Task: find the pressure at which the volume per atom of TaNbSe3 (P2_1/m) reaches 19.6 Å³, within 0.1 Å³. Calculations with PBE in VASP 6.6.1. Runs are available only at 0, 2, 4 and 6 GPa.

The first calculation, at 0 GPa, gives 20.6 Å³. Because pressure lowers the volume per atom, a value that is too high calls for a step toward 2 GPa. Run at 2 GPa: 20.0 Å³. From a linear fit to the last two runs, target near 3.3 GPa. Closest setting 4 GPa gives 19.6 Å³. That meets the tolerance. No further runs needed.